The task in this entry is to find, among 13 films that contain magnesium, one whose band gap is 1.241 eV within 0.100 eV. Each candidate is calculated separately with PBEsol in VASP.

Earlier calculations give the following values of mean nearest-neighbour distance for the candidates.

\begin{tabular}{lrrr}
\hline
candidate & crystal structure & film & mean nearest-neighbour distance (Å) \\
\hline
SrMgCuSb2(11-20) & P3m1 & 8.9 Å & 2.7513 \\
MgZnCd2S4(11-20) & P3m1 & 10.0 Å & 2.3917 \\
Mg2Be4P3N(010) & Cm & 5.3 Å & 1.9840 \\
MgZn2CdTe4(010) & Cm & 4.4 Å & 2.6087 \\
Mg3Se2S(010) & Cmc2\_1 & 3.6 Å & 2.4077 \\
BaMg2(10-10) & P6\_3/mmc & 17.0 Å & 3.3207 \\
Mg3Te2S(11-20) & P3m1 & 4.4 Å & 2.5479 \\
MgAl2AgAu2(10-10) & P-3m1 & 3.9 Å & 2.5867 \\
MgAlPt2(001) & – & 10 Å, Mg at the surface & 2.5524 \\
Mg2Zn2Te3S(010) & Cm & 10.6 Å & 2.4884 \\
Mg2Pt3O8(0001) & R-3m & 9.7 Å & 2.0116 \\
LiMgAg(001) & – & 10 Å, Li at the surface & 2.7830 \\
Li2MgPb(0001) & P6\_3/mmc & 8.6 Å & 2.8428 \\
\hline
\end{tabular}

I choose candidates with the help of earlier results for films that contain magnesium: in these, the mean nearest-neighbour distance and the band gap mostly move in opposite directions, so a larger mean nearest-neighbour distance points to a smaller band gap. For LiMgAg(001), the first candidate, the result is 0.000 eV. Since the result lies below the target, I choose a candidate with a smaller mean nearest-neighbour distance. It is Mg3Se2S(010) (2.4077 Å), and the result is 3.243 eV. The linear estimate through the last two points is a mean nearest-neighbour distance of 2.6394 Å. The nearest candidate still open is MgZn2CdTe4(010), with 2.6087 Å. The result is 2.363 eV. That is too high, so I turn to a crystal with a larger mean nearest-neighbour distance: SrMgCuSb2(11-20), whose mean nearest-neighbour distance is 2.7513 Å. It gives 0.000 eV. After four runs, I have not found a suitable crystal. The results and the search rule place the mean nearest-neighbour distance of the wanted crystal between 2.6087 Å and 2.7513 Å, and no candidate left untried lies in that interval. The nearest value I obtained was 2.363 eV, for MgZn2CdTe4(010).